# Ta2O5 (Pmmn) and share of Ta replaced by Sb: a step-by-step search for a wanted gap between filled and empty levels

Our question is at what share of Ta replaced by Sb the gap between filled and empty levels of Ta2O5 (Pmmn) reaches 2.707 eV, allowing a tolerance of 0.008 eV. To answer it, we run calculations with EV93 in VASP. For these calculations we started from crystal structures that had been relaxed with HSE06. Only 0, 6.25, 12.5 and 25 % are available as settings for the runs, and any answer must be chosen from among them.

Our first calculation, at 12.5 %, yields 2.612 eV.

So far the result is too low. With only one point we do not know which way the setting should move, so a second run at 25 % follows, giving 1.774 eV.

Moving that way took us further from the target, so we try 6.25 % on the other side instead and get 2.683 eV.

That step helped, though not enough. Going further, to 0 %, we get 2.723 eV.

The search stops at this point because the target 2.707 eV falls between the results of the neighbouring settings 0 % and 6.25 %, and both lie outside the tolerance. The closer one is 0 %, giving 2.723 eV. Interpolating along a straight line between the two results places the target at about 2.5 %.